The question addressed here is at which strain along [0001] under uniaxial stress the mean nearest-neighbour distance of Al2GaN3 (P3m1) reaches 1.9328 Å, within 0.0010 Å, and calculations with GPAW at the PBE level are used to answer it. Because runs can be performed only at 0, +1, +2 and +3 %, the discussion that follows is confined to these settings.

The search begins at 0 %, where the result is 1.9180 Å. The result so far was too low, and since stretching a crystal usually moves its atoms apart, the next run used +2 %, which gave 1.9324 Å. Since this meets the target of 1.9328 Å within the tolerance, the search ended here, having required two runs in all.